### Hunting for a particular effective hole mass among single layers

Here the search runs over 12 single layers: the aim is an effective hole mass of 0.655 mₑ, within 0.030 mₑ, and each candidate is calculated on its own with r2SCAN+rVV10 in the unnamed code. For each candidate, the band gap has already been calculated. Those values are as follows.

```
candidate  band gap (eV)
ZnPbO2             2.073
WTe2               1.178
MoO3               2.210
W4S3O5             1.522
MoTe4Br            1.254
ScGe2SbS5          0.928
WMoO6              1.621
MgTiO3             3.954
BN                 5.182
WMoTe4             1.172
BiSbTe3            1.025
TiGeO3             1.998
```

Earlier results for single layers show that those with a larger band gap mostly have a larger effective hole mass as well, which helps to guide the choice. First up is MgTiO3: its effective hole mass comes out at 1.961 mₑ. That is too high, so the next candidate should have a smaller band gap: BiSbTe3, with 1.025 eV. It gives 0.385 mₑ. A straight line through the last two points suggests a band gap near 1.527 eV. Of those left, W4S3O5 (1.522 eV) comes closest, and yields 1.141 mₑ. A linear estimate from the two latest results places the target at about 1.202 eV in band gap. WTe2, at 1.178 eV, is the closest remaining candidate, giving 0.391 mₑ. A straight line through the last two results puts the target at a band gap of about 1.299 eV. The nearest of the remaining candidates is MoTe4Br, at 1.254 eV, and it gives 0.656 mₑ. That settles it: this is the crystal that meets the target of 0.655 mₑ.